Which of 12 crystals that contain tin has a density of 5.35 g/cm³, within 0.08 g/cm³? The density is calculated for one candidate at a time, with GFN1-xTB in tblite.

The table below gives the known mean atomic mass of every candidate.

| candidate | structure | mean atomic mass (u) |
|---|---|---|
| SiGe2Sn | R3m | 73.01 |
| GeSnC12 | R3m | 23.96 |
| Si6GeSn | P3m1 | 44.98 |
| SiGeSn | C2/m | 73.14 |
| Si4GeSn | I-4m2 | 50.61 |
| Si5Sn3 | Cm | 62.07 |
| SiSn | C2/c | 73.40 |
| Si4Ge4SnC | Imm2 | 53.36 |
| Si4Sn | Cm | 46.21 |
| Ge2Sn | P-6m2 | 87.99 |
| Si3Sn | R3m | 50.74 |
| Si3Ge8Sn2Pb | Cm | 79.28 |

Among crystals that contain tin, a higher mean atomic mass mostly goes with a higher density, according to earlier results. The search made use of this.

The search begins with SiGeSn, which gives 4.72 g/cm³.

The result is below the target. So the next candidate has a higher mean atomic mass: Ge2Sn, at 87.99 u. It gives 5.42 g/cm³.

This is the crystal that was looked for. No further crystals were checked.